The question is at which biaxial strain in the (100) plane the density of AlCuTe2 (I-42d) reaches 5.341 g/cm³, within 0.010 g/cm³. I answered it with r2SCAN0 calculations in VASP. Runs are possible only at -3, -1.5, 0, +1.5 and +3 %.

Starting at -3 % gives 5.422 g/cm³.

The value so far is too high. Since stretching a crystal usually lowers its density, the next run was 0 %, which gave 5.268 g/cm³.

A linear estimate through the last two runs gives about -1.4 %. -1.5 % is the nearest setting there, with 5.344 g/cm³.

The result is within the tolerance. The search is finished after three runs.